### Search among crystals of four elements for a crystal with a prescribed effective hole mass

Among 8 crystals of four elements, we searched for one with an effective hole mass of 0.637 mₑ, within 0.040 mₑ, calculating one candidate at a time with GPAW at the TASK level. All calculations were carried out on structures that had been relaxed beforehand using r2SCAN. For each candidate, the table below gives the band gap obtained in earlier calculations.

| candidate | structure | band gap (eV) |
|---|---|---|
| Ga2CdGeAs4 | I-42m | 0.93 |
| Al2GaInSb4 | P-4m2 | 1.21 |
| Ga2CdSnAs4 | I-42m | 0.71 |
| MgAg2SnS4 | I-42m | 1.67 |
| LiCNO | R3m | 7.07 |
| Ba2HfTiO6 | Fm-3m | 3.31 |
| Ga2CdSiAs4 | I-42m | 1.34 |
| CaMgSi2P4 | I-4 | 2.19 |

For crystals of four elements, earlier results indicate that the effective hole mass is mostly larger where the band gap is larger. We use this to guide the choice.

The search starts with Ba2HfTiO6, which yields an effective hole mass of 1.178 mₑ. As the result is too high, MgAg2SnS4 was taken next because of its smaller band gap, 1.67 eV, and it gives 0.636 mₑ. The search therefore ends with this crystal, which is the one that was sought.